We want the pressure that brings the mean nearest-neighbour distance of Al (P6_3/mmc) to 2.8084 Å. A deviation of up to 0.0020 Å is accepted. The runs use rSCAN, in GPAW 26.7.0. Bear in mind that the runs are limited to 0, 1.5, 3 and 6 GPa.

We start at 6 GPa. The result is 2.7744 Å. The current value is too low. It is known that pressure usually brings the atoms closer together. This points towards 1.5 GPa, which gives 2.8087 Å. This is within the tolerance, so the search ends.